Finding the biaxial strain in the (111) plane at which Ru (fcc) reaches a wanted Fermi velocity

I want the biaxial strain in the (111) plane at which Ru (fcc) has a Fermi velocity of 6.929 ×10⁵ m/s, to within 0.009 ×10⁵ m/s. To find it, I run PBEsol calculations in SIESTA 5.4.2. The settings available to me are -1, -0.5, 0, +0.5 and +1 %, and nothing in between.

My first calculation is at 0 %, and the result is 6.853 ×10⁵ m/s.

The value is below the target. To learn which direction raises it, I run a second point at +0.5 % and get 6.787 ×10⁵ m/s.

A linear estimate from the last two runs puts the target at about -0.58 %. I use the nearest setting, -0.5 %, and obtain 6.904 ×10⁵ m/s.

The direction was right, the step too small, so I try -1 % further on, which gives 6.951 ×10⁵ m/s.

The results for -1 % and -0.5 % lie on either side of the target of 6.929 ×10⁵ m/s, and there is no setting between them. Neither is within the tolerance. The closer one is -1 %, with 6.951 ×10⁵ m/s. By linear interpolation the target corresponds to about -0.77 %.